**A screen of crystals of three elements for a chosen formation energy**

This search asks which of 16 crystals of three elements reaches a formation energy of −2.31 eV/atom, within 0.10 eV/atom. The formation energy is computed for a single candidate at each step, with PBE+U in VASP 6.6.1. The table below gives the known mean atomic mass of each candidate.

| candidate | structure | mean atomic mass (u) |
|---|---|---|
| MnPO4 | Pnma | 25 |
| GdAlO3 | Pnma | 46 |
| CoNi5O8 | F-43m | 34 |
| Eu2Zn2P3 | C2/m | 75 |
| Sr4Ni9O17 | C2 | 38 |
| LiGdSn | P6_3mc | 94 |
| EuInPd | Pnma | 124 |
| TiVO4 | P2_1/c | 27 |
| Mg2VO4 | I4_1/amd | 23 |
| GdAuAs | Pnma | 143 |
| Eu2Pd3P5 | Ibam | 78 |
| MnRu2O4 | I4_1/amd | 46 |
| Li5VO5 | C2/c | 15 |
| Gd2In17Ru4 | I-42m | 116 |
| GdFe4P12 | Im-3 | 44 |
| Li4EuPt | Pmma | 62 |

In earlier results for crystals of three elements, mean atomic mass and formation energy mostly rise together: a higher mean atomic mass tends to mean a higher formation energy. The first candidate is Li4EuPt, with a formation energy of −0.30 eV/atom. We need to come down, so we try a lower mean atomic mass: Li5VO5 at 15 u, which gives −2.36 eV/atom. This is close enough, so the search ends with this crystal after two runs.